CuBiTeO (P4/nmm): finding the strain along [001] under uniaxial stress that gives the wanted uniaxial stress

At which strain along [001] under uniaxial stress does the uniaxial stress of CuBiTeO (P4/nmm) reach 1.1 GPa, within 0.2 GPa? I answered this with PET-OMAD-S calculations in UPET. The only settings available for runs are -3, -1.5, +1.5 and +3 %.

The first run, at −3 %, gives −1.6 GPa. The result so far is too low. Since more stretching needs more tensile stress, I moved to +1.5 %, which gives 1.0 GPa. The target of 1.1 GPa is met within the tolerance, and the search stops.